### Looking for a target band gap among crystals that contain aluminium

Which of these 9 crystals that contain aluminium has a band gap of 1.61 eV, within 0.09 eV? We'll check them one by one, using HSE06 in VASP 6.6.1. The geometries here were relaxed with PBE first. These calculations used them as they were. Here's the mean atomic mass of each candidate. That part is known already.

| candidate | structure | mean atomic mass (u) |
|---|---|---|
| AlGa3S6 | Cm | 42.85 |
| Al2GaAs2N | P3m1 | 47.92 |
| YAlBN3 | P3m1 | 28.12 |
| AlGa3InSb5 | R3m | 95.98 |
| VAlCd4O8 | P2/m | 46.83 |
| Al3InN4 | P3m1 | 31.47 |
| Al2GaInSb4 | Pmm2 | 90.69 |
| Al3GaAs2P2 | Fmm2 | 45.31 |
| AlGa3In2N6 | Pm | 45.82 |

Earlier results on crystals that contain aluminium tell us something. Mean atomic masses and band gaps mostly move in opposite directions there. A higher mean atomic mass points to a smaller band gap. That guides the search.

First candidate: VAlCd4O8. Result: 1.47 eV.

The value is too low, so we move to a lower mean atomic mass. We take AlGa3S6 (42.85 u) and get 2.13 eV.

The value is too high, so we move to a higher mean atomic mass. We take AlGa3In2N6 (45.82 u) and get 1.67 eV.

That matches 1.61 eV. This is the one. It took three runs.